Which of 12 crystals that contain bismuth has an effective hole mass of 1.39 mₑ, within 0.08 mₑ? I calculate the effective hole mass one candidate at a time with PBE in VASP.

Earlier calculations give the band gap of each candidate:

```
candidate   structure  band gap (eV)
Sr6BiPN2        Fm-3m            0.4
ZnCdBi4S8         I-4            1.2
KLiNbBiO6          R3            0.8
K6BiSbS8           Cm            1.3
TaBiSe4          C2/c            0.5
Ag3BiSe3          R3c            0.6
LaAl2BiO6    P4_2/mcm            2.8
Ba2TaBiO6       Fm-3m            2.7
ScAlGaBiO6         R3            3.1
TaPb2BiO6        I4/m            1.5
Ga2InBiO6          R3            1.9
TlBiTeSe         C2/m            0.4
```

Within crystals that contain bismuth, earlier results link a larger band gap to a larger effective hole mass in most cases. I let this steer the search. Starting with Ag3BiSe3, I obtain 0.38 mₑ. Since the value falls short, I move to a larger band gap and choose Ga2InBiO6 (1.9 eV). The result is 2.18 mₑ. From a straight line through the two latest results, the target lies near a band gap of 1.3 eV. K6BiSbS8, with 1.3 eV, is closest and gives 1.61 mₑ. Fitting a straight line to the last two results gives a band gap of about 1.1 eV. The nearest candidate left is ZnCdBi4S8, at 1.2 eV, which gives 1.35 mₑ. This is the crystal I was looking for, so the search ends here.